The task is to find the share of Co replaced by Ir at which Co2W (cubic Laves) has a density of 17.3 g/cm³, within 0.3 g/cm³, using PET-OMat-S in UPET. Calculations are available only at the following settings: 0, 25, 50, 75 and 100 %.

At 0 %, the first run yields 13.9 g/cm³. Since the first run sat at the edge of the available settings and fell short, the next run uses 50 % from the remaining side. The result is 17.4 g/cm³. This is within the tolerance, which ends the search after two runs.